We have 14 crystals of space group Amm2 and want one whose minimum optical phonon frequency is 40 cm⁻¹, give or take 4 cm⁻¹. The minimum optical phonon frequency is calculated with PET-OMAD-S in UPET 0.3.1, one candidate at a time.

We already have the bulk modulus for all candidates from earlier work, as follows.

<table>
<tr><th>candidate</th><th>bulk modulus (GPa)</th></tr>
<tr><td>ZrTi2NbSi8</td><td>137</td></tr>
<tr><td>ZrSi3C4</td><td>180</td></tr>
<tr><td>GaIn3AsN3</td><td>106</td></tr>
<tr><td>Na4Au2SeC</td><td>37</td></tr>
<tr><td>Sr3Ca3Au2Hg2</td><td>32</td></tr>
<tr><td>Cu5AuSn2</td><td>112</td></tr>
<tr><td>TaW3N4</td><td>352</td></tr>
<tr><td>V6BC3</td><td>292</td></tr>
<tr><td>Al4AsP3</td><td>79</td></tr>
<tr><td>HfVSi4</td><td>146</td></tr>
<tr><td>Ti3Ta3Si4</td><td>173</td></tr>
<tr><td>TaNbSi2</td><td>173</td></tr>
<tr><td>LaHfPt2</td><td>101</td></tr>
<tr><td>BaBC7</td><td>126</td></tr>
</table>

In earlier results for crystals of space group Amm2, those with a higher bulk modulus have tended to show a higher minimum optical phonon frequency, and we use that to choose the next candidate.

The search opens with BaBC7. Its minimum optical phonon frequency is 121 cm⁻¹.

The value is too high, so we went for Sr3Ca3Au2Hg2, which has a lower bulk modulus of 32 GPa. It gives 42 cm⁻¹.

With that, we have found the crystal we wanted, and no further candidates need checking.